For Na2ZnSiO4 (Pc), the biaxial strain in the (001) plane was sought at which the minimum direct gap equalled 3.176 eV to within 0.010 eV. All runs used PBE in VASP 6.6.1. The available runs covered -2.4, -1.2, 0, +1.2 and +2.4 %, and nothing in between or beyond.

Run one was done at 0 % and gave 3.334 eV. This was too high. With only one run, the direction was not yet known, so a second run was made at +1.2 %. It gave 3.255 eV. A straight line through the last two runs reached the target at about +2.4 %. The nearest available setting was +2.4 %, which gave 3.172 eV. This satisfied the target value, 3.176 eV, within the tolerance. The search was stopped after three runs.